This section searches 13 crystals of three elements for one with a formation energy of -1.7498 eV/atom to within 0.1000 eV/atom, calculating the formation energy of each candidate in turn with PBE in CP2K 2026.2. The mean atomic mass of each candidate is already known:

| candidate | mean atomic mass (u) |
|---|---|
| NaTaO3 (Amm2) | 50.39 |
| ScZrIr4 (F-43m) | 150.84 |
| WMo5N6 (P-3m1) | 62.30 |
| Ta2Pb4O9 (P-3m1) | 88.98 |
| TaAlO4 (C2/m) | 45.32 |
| Co3IrSi4 (R3) | 60.17 |
| SrZrN2 (R-3m) | 51.71 |
| Hf4ZnPt (C2/m) | 162.40 |
| Ti4CN3 (Pm-3m) | 30.69 |
| TiAlW2 (Heusler) | 110.63 |
| GaBiO3 (I4/mcm) | 65.34 |
| ZrHf3Se8 (P-42m) | 104.87 |
| Hf2In3Au3 (Amm2) | 161.54 |

In earlier results for crystals of three elements, mean atomic mass and formation energy mostly rise together, with a higher mean atomic mass corresponding to a higher formation energy. Candidates are chosen accordingly.

Starting with TaAlO4 gives -2.9753 eV/atom. The result is too low. ZrHf3Se8, with a higher mean atomic mass of 104.87 u, follows and gives -1.0727 eV/atom. From the last two results, a linear estimate places the target at a mean atomic mass of about 83.68 u. The candidate nearest to this is Ta2Pb4O9, with a mean atomic mass of 88.98 u. It gives -1.8809 eV/atom. The closest result was that of Ta2Pb4O9, -1.8809 eV/atom. By the computed values and the search rule, the wanted mean atomic mass lies between 88.98 u and 104.87 u. The list of untried candidates contains none in this range, and the search ends here without a match.